### Which strain along [010] under uniaxial stress brings FeOsSb3As (Pm) to the wanted uniaxial stress?

The task is to find the strain along [010] under uniaxial stress that brings the uniaxial stress of FeOsSb3As (Pm) to −3.1 GPa, within 0.2 GPa. Calculations with SevenNet-l3i5 in SevenNet answer it. At present the workflow accepts just the settings -3, -1.5, +1.5 and +3 %.

Our first run uses +3 % and returns 1.5 GPa. The last run leaves the value too high. It is known that more stretching needs more tensile stress. Accordingly, the next run takes −1.5 %, giving −1.3 GPa. A straight line through the last two runs reaches the target at about −4.4 %. The nearest available setting is −3 %, and it gives −3.1 GPa. The value is close enough to −3.1 GPa, so no further runs follow.